Worked exercise: from a list of 8 films with (11-20) faces, identify one with an electron affinity of 4.287 eV, give or take 0.050 eV. The calculations use AM05 in SIESTA 5.4.2 and are done one by one. All geometries were taken from earlier relaxations with PBEsol.

The following table lists the band gap of the candidates, as found in earlier calculations.

| candidate | crystal structure | film | band gap (eV) |
|---|---|---|---|
| Ge3TeSeS(11-20) | P3m1 | 9.9 Å | 0.6 |
| AlAs(11-20) | wurtzite | 10.0 Å | 1.6 |
| InGaZnO4(11-20) | R3m | 8.3 Å | 1.5 |
| Zn5Te2Se2S(11-20) | R3m | 8.1 Å | 2.2 |
| Ga3AlN4(11-20) | P3m1 | 6.3 Å | 2.2 |
| ScZn2Te3H(11-20) | P-6m2 | 7.8 Å | 0.8 |
| ZnCdSe2(11-20) | R3m | 10.3 Å | 1.7 |
| YInTeSe(11-20) | R3m | 4.2 Å | 1.8 |

Earlier results for films with (11-20) faces show that those with a larger band gap mostly have a smaller electron affinity. We use this to guide the choice. Take AlAs(11-20) first. Its calculated electron affinity is 3.716 eV. That is too low, so we turn to a crystal with a smaller band gap: ScZn2Te3H(11-20), whose band gap is 0.8 eV. It gives 4.320 eV. With this result we have found the crystal sought, and the search ends.